So here's the problem: of 9 crystals of space group Cm, which one has a minimum direct gap of 1.815 eV, to within 0.070 eV? We'll compute the minimum direct gap one candidate at a time, with HSE03 in the unnamed code. Just so it's clear, the relaxation of the structures was done earlier, with r2SCAN.

Here's the mean atomic mass of each candidate, known before we start.

```
candidate    mean atomic mass (u)
AlGaIn4N6                    53.3
AlGa2In3Sb6                 103.5
AlIn6As7                     88.6
In5Sb2AsP2                   95.4
Al2B3P2N3                    19.0
AlGa2In3N6                   49.6
K2Na2H4SeS3                  25.3
Si7Ge4Sn                     50.5
Al2Ga3InSb6                  92.4
```

For crystals of space group Cm, the mean atomic mass and the minimum direct gap have mostly moved in opposite directions in earlier results: a higher mean atomic mass, a smaller minimum direct gap. That tells us where to look next.

The first candidate is AlGa2In3Sb6, which gives 0.455 eV.

Since that's too low, we look for a lower mean atomic mass. For AlGaIn4N6 the mean atomic mass is 53.3 u, and the result is 1.320 eV.

Fitting a straight line through the last two results gives a mean atomic mass near 24.6 u. We pick K2Na2H4SeS3, at 25.3 u, the nearest one left, and get 3.721 eV.

Using a straight line through the two latest results, we'd want a mean atomic mass of about 47.5 u. Among those left, AlGa2In3N6 is nearest at 49.6 u, and its result is 1.601 eV.

We've now done four runs, and it's worth stepping back. The pattern in the results, together with the search rule, points to a mean atomic mass between 25.3 u and 49.6 u. When we check the candidates we haven't run yet, none of them has a value there. So we stop here without a match, and the closest result remains 1.601 eV for AlGa2In3N6.